The aim is to find, among 9 crystals of space group Cmmm that contain oxygen, one with a net spin moment per atom of 0.49 μB to within 0.01 μB. I compute the net spin moment per atom for one candidate at a time using LDA in VASP.

I start from the density of states near the Fermi level values of the candidates, known from earlier calculations and collected in the following table.

```
candidate	DOS within 0.2 eV of the Fermi level (states/eV per atom)
VMnO4	0.52
MoSnO4	0.49
MnMoO4	0.50
VFeO4	0.74
CoPt3O6	0.32
VCrO4	0.44
NbVO4	0.60
TiVO4	0.49
MnGeO4	0.10
```

Earlier results for crystals of space group Cmmm that contain oxygen show that those with a higher density of states near the Fermi level mostly have a smaller net spin moment per atom. I use this trend to guide the choice of the next candidate.

I start with MnMoO4, whose net spin moment per atom comes out as 0.37 μB. With the result below the target, I move to CoPt3O6, whose density of states near the Fermi level of 0.32 states/eV per atom is lower. The calculation gives 0.29 μB. Contrary to the rule of thumb, CoPt3O6 lies further from the target, which shows that the density of states near the Fermi level alone does not decide the outcome. With the result below the target, I move to MnGeO4, whose density of states near the Fermi level of 0.10 states/eV per atom is lower. The calculation gives 0.49 μB. The value agrees with 0.49 μB within the tolerance, so this crystal is the answer to the search.